The task is to find, among 14 crystals that contain potassium, one with an effective electron mass of 0.17 mₑ, to within 0.01 mₑ. Each candidate is calculated separately with r2SCAN in GPAW.

Values of the minimum direct gap for all candidates, known from earlier calculations, are given here.

```
candidate,minimum direct gap (eV)
KScF4 (I-4m2),6.485
KAs4BrO6 (P6/mmm),3.814
K3Sb (P6_3/mmc),0.849
K4ZnP2 (C222_1),1.610
K2S (antifluorite),2.985
KPbCl3 (cubic perovskite),2.377
CsKHfH6O6 (R3),5.670
CsKI2 (P-3m1),4.399
K6ZnSe4 (P6_3mc),2.112
KCuO (I4/mmm),1.746
K2SeBr6 (Fm-3m),2.231
K2SiF6 (Fm-3m),8.614
KTaO3 (cubic perovskite),3.281
RbKMg2F6 (Fm-3m),8.278
```

To choose among the candidates, we use what earlier results for crystals that contain potassium show: a larger minimum direct gap mostly comes with a larger effective electron mass.

1. The first calculation, for KScF4, gives an effective electron mass of 2.85 mₑ.
2. That is too high, so the next candidate has a smaller minimum direct gap: K3Sb, with 0.849 eV. It gives 0.17 mₑ.

This is close enough to 0.17 mₑ, so this crystal is the answer to the search.